Target: a lattice parameter a of 6.10 Å, within 0.01 Å, for BaLa2TiO6 (R32). Setting varied: pressure. Method: r2SCAN in the unnamed plane-wave code. Only the settings 0, 2, 4 and 8 GPa can be computed.

The search starts at 2 GPa, which gives 6.16 Å.

It is known that pressure usually shortens the lattice parameters. The value so far is too high, so the search continues with 4 GPa, which yields 6.13 Å.

That moved toward the target but fell short, so the search continues to 8 GPa, which gives 6.10 Å.

This matches the target within the tolerance. The search ends here, after three runs.

For reference, the full set of runs follows in chronological order.

```
pressure (GPa)  a (Å)
2                6.16
4                6.13
8                6.10
```